For a set of 10 crystals of four elements, a candidate with a bulk modulus of 34 GPa, within 7 GPa, was sought. The calculations were performed with MACE and MACE-MPA-0, one candidate at a time. The mean nearest-neighbour distance of each candidate, as known from earlier calculations, is listed in the following table.

```
candidate    structure  mean nearest-neighbour distance (Å)
ScZr2Ru3P3        Amm2                                 2.55
Sc2SnPbO6           R3                                 2.12
SrCaPI            Pmm2                                 2.89
Al3Ga4InSb8         P1                                 2.69
HfTi2NbN4       P4/mmm                                 2.14
CaLaAl2O6        Fm-3m                                 2.05
FeMoBiP           P3m1                                 2.46
Li4Ru3MoP4        Amm2                                 2.42
Ga6BiSbAs4       P-4m2                                 2.54
CuRh2P2I2        F-43m                                 2.39
```

Earlier results for crystals of four elements show that those with a larger mean nearest-neighbour distance mostly have a lower bulk modulus. This trend was used to guide the choice of candidates.

For Ga6BiSbAs4, the first candidate, the bulk modulus was calculated as 51 GPa.

A crystal with a larger mean nearest-neighbour distance was required, since the result was too high. For ScZr2Ru3P3, with 2.55 Å, the calculation yielded 221 GPa.

With ScZr2Ru3P3, the result departed from the target despite the rule of thumb, so the mean nearest-neighbour distance is evidently not decisive on its own. The search was then continued. Since the value exceeded the target, SrCaPI, with a larger mean nearest-neighbour distance of 2.89 Å, was calculated next, yielding 30 GPa.

Since this result lies within the tolerance, the search was concluded with this crystal.